The goal is an electron affinity of 4.64 eV, with a tolerance of 0.10 eV, among 13 films that contain tantalum. We work through them one by one with PBEsol calculations in SIESTA. From earlier calculations, we already know the band gap of each candidate:

| candidate | crystal structure | film | band gap (eV) |
|---|---|---|---|
| YTaO4(010) | P2/c | 16.3 Å | 4.038 |
| Ta2O5(010) | Cmmm | 13.0 Å | 0.774 |
| TaAlO4(001) | P2/c | 7.3 Å | 2.923 |
| NaTaO3(001) | Pnma | 10.9 Å | 2.846 |
| LaTaO4(010) | C2/c | 5.7 Å | 4.050 |
| TaCuS3(001) | Pnma | 17.5 Å | 0.365 |
| TaAgO3(11-20) | R-3c | 8.2 Å | 1.791 |
| Na2TaNbO6(11-20) | R-3 | 5.5 Å | 3.372 |
| Li2TaNbO6(010) | Amm2 | 9.8 Å | 2.995 |
| MgTa2O6(100) | P4_2/mnm | 4.7 Å | 3.287 |
| TaAgS3(001) | Pnma | 12.3 Å | 0.420 |
| TaSeN(010) | P2_1/c | 5.7 Å | 0.489 |
| ScTaO4(001) | P2/c | 5.1 Å | 2.909 |

Earlier results for films that contain tantalum show that those with a larger band gap mostly have a smaller electron affinity. That gives us a way to choose the next candidate.

The first candidate is ScTaO4(001), which gives 3.76 eV. The value is below the target, so we move to TaAgO3(11-20), with its smaller band gap of 1.791 eV. It gives 4.07 eV. Since that's too low, we look for a smaller band gap. For Ta2O5(010) the band gap is 0.774 eV, and the result is 4.62 eV. So this crystal is the match, and the search ends after three runs.